### Finding a crystal with a given transverse speed of sound among crystals with the rock-salt structure that contain carbon

Which of 11 crystals with the rock-salt structure that contain carbon has a transverse speed of sound of 5.45 km/s, within 0.10 km/s? Calculations in UPET 0.3.1 with PET-MAD-S 1.6 answer this, one candidate after another. For each candidate, earlier calculations provide the mean nearest-neighbour distance. The table collects these values.

```
candidate,mean nearest-neighbour distance (Å)
WC,2.1787
InC,2.3930
TiC,2.1723
VC,2.0722
HfC,2.3207
SnC,2.3725
TaC,2.2308
SiC,2.0170
ZrC,2.3619
ScC,2.3414
NbC,2.2501
```

We use a rule from earlier results for crystals with the rock-salt structure that contain carbon. In these crystals, the transverse speed of sound mostly falls as the mean nearest-neighbour distance rises. So a larger mean nearest-neighbour distance points to a lower transverse speed of sound.

1. ScC is the first candidate. It gives a transverse speed of sound of 4.53 km/s.
2. This result is too low. A crystal with a smaller mean nearest-neighbour distance is tried next. That is NbC, with a mean nearest-neighbour distance of 2.2501 Å. It gives 3.70 km/s.
3. The result for NbC moved away from the target. This goes against the rule of thumb. So the mean nearest-neighbour distance is not all that counts. The search goes on. Since the result is too low, the next candidate has a smaller mean nearest-neighbour distance. It is VC, whose mean nearest-neighbour distance is 2.0722 Å. The calculation gives 5.44 km/s.

This crystal meets the target within the tolerance. No further candidates are needed.